**Finding the biaxial strain in the (010) plane at which SiGe (Pmma) reaches a given maximum zone-centre phonon frequency without LO shift**

Consider SiGe (Pmma). Calculations with PBEsol in GPAW 26.7.0 are used to find the biaxial strain in the (010) plane at which its maximum zone-centre phonon frequency without LO shift equals 466 cm⁻¹, to within 2 cm⁻¹. The setting cannot be varied freely here, because results can be obtained at 0, +1, +2 and +3 % and at no other values.

The first run, at 0 %, gives 479 cm⁻¹.

The value from the first run, made at an extreme setting, is too high. Because no setting lies further out on that side, the search must turn toward the others, and the next run, with +1 %, gives 466 cm⁻¹. The result is within the tolerance of the target, so we stop here, having made two runs.